Target: lattice parameter a of Sb2Se3 (single layer) equal to 4.104 Å ± 0.006 Å, varying the share of Sb replaced by Bi. Method: PET-OMAD-S, run in UPET. Runs can be performed at 0, 16.7, 66.7, 83.3 and 100 %, and at no other setting.

The first run, at 66.7 %, gives 4.086 Å. This is too low. A single run does not show the direction of change, so a second run is made at 100 %, giving 4.119 Å. The linear estimate based on the last two runs is 85 %. At 83.3 %, the nearest setting available, the result is 4.102 Å. The result lies within the tolerance, so the search ends here.

A complete record of the runs, in the order carried out, is given below.

```
share replaced (%)  a (Å)
66.7                4.086
100                 4.119
83.3                4.102
```